Thickness of a film with (11-20) faces as a route to a target minimum direct gap in ZnGeN2 (R3m)

At which thickness of a film with (11-20) faces does the minimum direct gap of ZnGeN2 (R3m) reach 0.81 eV, within 0.01 eV? Calculations with LDA in CP2K answer this. The crystal structures were relaxed beforehand with r2SCAN. Runs can only be done at 4.8, 6.4, 8 and 9.6 Å.

The first setting is 6.4 Å, and it gives 0.78 eV. Too low so far. To learn the direction, a second run is made at 8 Å, giving 0.45 eV.

The direction was wrong. Going to the other side, at 4.8 Å, the calculation gives 0.80 eV. This is within the tolerance, and the search ends after three runs.